**Selecting from films that contain lanthanum by surface energy**

Sought here is a crystal among 8 films that contain lanthanum with a surface energy of 1.48 J/m², within 0.03 J/m². Values come from r2SCAN+D3(BJ)-ATM in the unnamed code, one candidate at a time.

From earlier calculations, each candidate has a known mean nearest-neighbour distance:

```json
[
  {"candidate": "LaTiO3(100)", "crystal structure": "Pnma", "film": "11.2 Å", "mean nearest-neighbour distance (Å)": 2.0459},
  {"candidate": "LaAlO3(11-20)", "crystal structure": "R-3c", "film": "10.7 Å", "mean nearest-neighbour distance (Å)": 1.9680},
  {"candidate": "LaTaO4(010)", "crystal structure": "P2/c", "film": "11.3 Å", "mean nearest-neighbour distance (Å)": 1.9791},
  {"candidate": "La2O3(0001)", "crystal structure": "P-3m1", "film": "12.4 Å", "mean nearest-neighbour distance (Å)": 2.4272},
  {"candidate": "LaScO3(001)", "crystal structure": "Pnma", "film": "11.3 Å", "mean nearest-neighbour distance (Å)": 2.1226},
  {"candidate": "LaBiO4(001)", "crystal structure": "C2/c", "film": "6.2 Å", "mean nearest-neighbour distance (Å)": 2.1326},
  {"candidate": "La5As4P(010)", "crystal structure": "Immm", "film": "9.1 Å", "mean nearest-neighbour distance (Å)": 3.0215},
  {"candidate": "LaYO3(11-20)", "crystal structure": "P-3m1", "film": "7.5 Å", "mean nearest-neighbour distance (Å)": 2.2245}
]
```

Earlier results for films that contain lanthanum show that those with a larger mean nearest-neighbour distance mostly have a lower surface energy. This guides the choice.

1. First up: LaBiO4(001), with a surface energy of 1.17 J/m².
2. That is too low, so a crystal with a smaller mean nearest-neighbour distance is next: LaAlO3(11-20), whose mean nearest-neighbour distance is 1.9680 Å. It gives 1.71 J/m².
3. Linear estimate: a mean nearest-neighbour distance near 2.0381 Å. The closest remaining candidate is LaTiO3(100) at 2.0459 Å, which yields 1.46 J/m².

This is the crystal that was looked for. It meets 1.48 J/m², and the search needed three runs.